The target is a band gap of 2.211 eV, within 0.100 eV. The candidates are 13 crystals that contain lanthanum. Each run uses optB88-vdW in CP2K on one candidate. Before these calculations, all structures were relaxed with r2SCAN. The table below lists the known mean atomic mass of each candidate.

| candidate | mean atomic mass (u) |
|---|---|
| LaOs4As12 (Im-3) | 106 |
| LaYV2O8 (I-4) | 38 |
| La2YAlO6 (P4/mmm) | 49 |
| La2LuAlO6 (C2/m) | 58 |
| LaLuAl2O6 (P4/mmm) | 46 |
| La2AlBiO6 (P-6m2) | 61 |
| La2ScAlO6 (P4/mmm) | 45 |
| LaYN2 (P4/mmm) | 64 |
| LaIrGe3 (I4mm) | 110 |
| LaY3N4 (Pm-3m) | 58 |
| La3YN4 (Pm-3m) | 70 |
| La2YAlO6 (P-6m2) | 49 |
| La2LuAlO6 (P-6m2) | 58 |

The choice of candidates is guided by earlier results. For crystals that contain lanthanum, those with a higher mean atomic mass mostly have a smaller band gap.

Candidate 1 is LaYV2O8, with a band gap of 2.834 eV. The target is lower than this. A higher mean atomic mass is needed. LaLuAl2O6, with 46 u, yields 3.162 eV. For LaLuAl2O6, the value went the wrong way. The mean atomic mass alone does not decide the outcome. The search continues. To bring the value down, we take La2LuAlO6 (C2/m), a crystal with a higher mean atomic mass of 58 u. The result is 3.747 eV. The result for La2LuAlO6 (C2/m) departs from the expected trend. The mean atomic mass does not account for everything. Further candidates follow. To lower the result, the next candidate needed a higher mean atomic mass. La3YN4, with 70 u, gave 0.000 eV. A linear estimate from the last two results gives a mean atomic mass of about 63 u. The closest remaining candidate is LaYN2, with 64 u. Its result is 0.000 eV. The target is higher than this. A lower mean atomic mass is needed. La2AlBiO6, with 61 u, yields 2.276 eV. This value is close enough to the target. No further crystal is checked.